The aim is to identify, among 9 nitrogen-doped crystals that contain carbon, a crystal whose substitution energy is -1.24 eV within 0.07 eV. Candidates are calculated sequentially with r2SCAN, using VASP.

For each candidate, the change in volume per atom from earlier calculations is given in the following table.

```
candidate  crystal structure                     defect  change in volume (%)
MoSiC2                P6_3mc  N-doped, cell of 32 atoms                  -0.6
HfTiC2                  R-3m  N-doped, cell of 28 atoms                  -0.5
Si4GeC3                 Pmm2  N-doped, cell of 32 atoms                  -0.2
ZrHfAl4C5                R3m  N-doped, cell of 33 atoms                  -0.9
WSiC2                   P3m1  N-doped, cell of 32 atoms                  -0.8
HfSiC2                  P3m1  N-doped, cell of 32 atoms                  -0.8
Si5C                   I-4m2  N-doped, cell of 30 atoms                  -0.2
Y2H2C                  P-3m1  N-doped, cell of 30 atoms                  -1.6
TaNb2SiC4               P3m1  N-doped, cell of 32 atoms                  -0.5
```

Earlier results for nitrogen-doped crystals that contain carbon show that those with a larger change in volume per atom mostly have a higher substitution energy. This guides the choice of candidates.

The first calculation, for N-doped HfSiC2, gives -2.53 eV.

Since the value falls short of the target, the search moves to a larger change in volume per atom and takes N-doped Si4GeC3 (-0.2 %). Its result is -1.22 eV.

This meets the target within the tolerance, and the crystal sought is thus identified.